**Finding the share of In replaced by Sc that gives InN (zinc blende) a target mean nearest-neighbour distance**

This section finds the share of In replaced by Sc that gives InN (zinc blende) a mean nearest-neighbour distance of 2.1166 Å. The tolerance is 0.0030 Å. AM05 calculations in SIESTA are used. Runs are possible only at 0, 25, 50, 75 and 100 %.

The search begins at 25 %, which gives 2.1256 Å.

Too high. A second run at 50 % is needed to see the trend. It gives 2.1160 Å.

That is close enough to 2.1166 Å. No further runs are needed.